At which pressure does the lattice parameter a of TiN (rock salt) reach 4.205 Å, within 0.003 Å? This is answered here by calculations with PBE in Quantum ESPRESSO. For reference, the available settings are 0, 3, 6, 9 and 12 GPa, and no others.

At 0 GPa, the first calculation yields 4.247 Å. It is known that pressure usually shortens the lattice parameters. With the current value too high, the next setting to try is 6 GPa, which yields 4.218 Å. From the last two runs, a linear estimate gives roughly 8.7 GPa. The next run is at 9 GPa, the nearest available setting, with a result of 4.205 Å. This lies within the tolerance, so the search ends after three runs.